To identify, among 14 crystals that contain lead, a crystal with a longitudinal speed of sound of 4.264 km/s to within 0.100 km/s, PBEsol calculations in Quantum ESPRESSO are carried out for one candidate after another.

The table below lists the volume per atom of each candidate, taken from calculations carried out previously.

```
candidate   structure  volume per atom (Å³)
TiPbS3           P4mm                  22.9
SiGe2Pb         P-4m2                  25.8
Pt3Pb      Cu3Au type                  16.8
Ni3Pb      Cu3Au type                  13.1
SnPb3Te4        Pm-3m                  32.7
Pd3Pb      Cu3Au type                  16.4
Mg4SiPbO8       F-43m                  10.8
Sc3PbB          Pm-3m                  19.8
Ba3PbSe4        Pm-3m                  33.6
Y3PbS4          Pm-3m                  21.6
Sn3PbO8          Immm                  12.6
Si3PbO8          Immm                   9.3
Sc3PbSe4        Pm-3m                  21.9
Pb4TeSe3        Pm-3m                  29.7
```

In earlier results for crystals that contain lead, the volumes per atom and longitudinal speeds of sound have mostly moved in opposite directions, a larger volume per atom usually meaning a lower longitudinal speed of sound. The selection follows this pattern.

Starting with Pt3Pb, one obtains a longitudinal speed of sound of 3.763 km/s.

The next candidate, Ni3Pb, has a smaller volume per atom, namely 13.1 Å³, since the last result was too low. Its value is 4.714 km/s.

A straight line through the last two results puts the target at a volume per atom of about 14.9 Å³. Of the remaining candidates, Pd3Pb comes nearest (16.4 Å³), and it gives 4.215 km/s.

The target of 4.264 km/s is matched to within the tolerance, and the search among the crystals stops here.